We look for the biaxial strain in the (0001) plane that brings the band gap of Sc2GaInO6 (R3) to 3.326 eV, to within 0.006 eV, with PBEsol calculations run in SIESTA 5.4.2. The available settings are -3.6, -2.4, -1.2 and 0 %, and no others.

The run at 0 % comes first and returns 3.211 eV.

An extreme setting was tried first. Its result falls short of the target, which leaves settings on one side only. Next: -2.4 %, with 3.323 eV. That meets the target 3.326 eV within the tolerance. Search complete after two runs.